### Choosing the biaxial strain in the (001) plane for a target strain normal to the plane in CoNiSb6 (C2/m)

This section looks for the biaxial strain in the (001) plane that brings the strain normal to the plane of CoNiSb6 (C2/m) to 1.5 % within 0.2 %. Each run is a PBE calculation in VASP. Runs can only be done at the following settings: -2, -1, +1 and +2 %.

Starting at -1 %, we obtain 0.7 %.
It helps to remember that a crystal that is stretched in a plane usually gets thinner across it. Our value is too low, so -2 % is the next setting on the right side, and it gives 1.5 %.
That is close enough to 1.5 %, and the search ends after two runs.